Crystals that contain sulfur screened for a target band gap

There are 12 crystals that contain sulfur to choose from. We look for one with a band gap of 1.688 eV, within 0.100 eV. The band gap is calculated with HSE06@PBE in GPAW 26.7.0, one candidate at a time. Before these calculations, all structures were relaxed with PBE.

The following table gives the known mean atomic mass of every candidate.

```
candidate,structure,mean atomic mass (u)
Zn3HgS4,Cm,65.6
Zn5Te2SeS2,Imm2,72.5
SiGe3S8,C2,41.9
Ga2Ag2TeS3,C2,72.4
LiHS,Pmc2_1,13.3
Lu2SO2,P-3m1,82.8
AgPS3,C2/m,47.0
Li8SO3,Pm-3m,11.3
MgPbSeS,Pmm2,85.6
Zn4TeSe2S,I-42m,72.4
BeSO4,I-4,17.5
Rb2K2SeS4,Cmm2,50.7
```

Among crystals that contain sulfur, a higher mean atomic mass mostly goes with a smaller band gap. This is known from earlier results. It guides the choice of candidates.

We start with Zn3HgS4. The result is 2.109 eV. This is too high. So we pick a crystal with a higher mean atomic mass: Ga2Ag2TeS3, with 72.4 u. It gives 1.688 eV. The tolerance is met. We have found the crystal we were looking for.